**The formation energy of crystals that contain magnesium and the search for a target value**

Among 16 crystals that contain magnesium, we search for one with a formation energy of −2.579 eV/atom within 0.100 eV/atom, calculating each candidate separately with PBE in GPAW 26.7.0. For each candidate, the mean nearest-neighbour distance was already available from earlier calculations:

```
candidate             structure  mean nearest-neighbour distance (Å)
Mg3In3SiGe                   P1                               2.8009
MgZnAl4Se8                F-43m                               2.5401
MgTi2ZnO6                    R3                               1.9168
MgZnO2                   P4/mmm                               2.1433
MgCu2Si                P6_3/mmc                               2.4178
Mg2Cd3Te4Se                  Cm                               2.7582
MgHgS2                     P3m1                               2.5057
RbMgF3         cubic perovskite                               2.2351
YMg                   CsCl type                               3.2898
Mg3Zn2CdSe3S3                Cm                               2.4631
Y4MgScOs2                  R-3m                               3.0480
MgGeN2                    P-6m2                               2.0437
Mg10GaBi                     C2                               3.1106
Mg2HfGeO6                    R3                               1.9810
MgPb3                Cu3Au type                               3.4617
BaMgTi2O6                  Pmm2                               1.9666
```

For crystals that contain magnesium, earlier results show that a larger mean nearest-neighbour distance mostly goes with a higher formation energy, and the choice of candidates followed this trend.

1. For the first candidate, Mg3Zn2CdSe3S3, the result is −0.996 eV/atom.
2. Too high, so a crystal with a smaller mean nearest-neighbour distance is tried: MgTi2ZnO6, at 1.9168 Å, which gives −2.626 eV/atom.

The search stopped here, since this crystal gives the required value within the tolerance.